For Cu3SbS4 (I-42m), the aim is a density of 4.63 g/cm³, within 0.01 g/cm³, by adjusting the biaxial strain in the (100) plane. Each run is calculated with r2SCAN in VASP. No settings other than -3, -1.5, 0, +1.5 and +3 % were accessible to the calculations.

The search starts at +1.5 %, which gives 4.67 g/cm³.
The value so far is too high. Since stretching a crystal usually lowers its density, the next setting is +3 %, which gives 4.63 g/cm³.
This is close enough to the target, and two runs suffice.